**Biaxial strain in the (100) plane and the in-plane stress of AlGaIn3Sb5 (Cm)**

Calculations with PET-OMat-S+D3(BJ), performed in UPET, are used to determine the biaxial strain in the (100) plane at which AlGaIn3Sb5 (Cm) attains an in-plane stress of 2.4 GPa, within 0.2 GPa. No settings other than -3, -1.5, +1.5 and +3 % are accessible to calculation.

The search begins at +1.5 %, where the result is 1.2 GPa.

At this stage the result was too low. It is known that more stretching needs more tensile stress. Accordingly, the search moved to +3 %, where the calculated value was 2.3 GPa. As this is within the tolerance of the target value, no further runs were made. The search required two runs.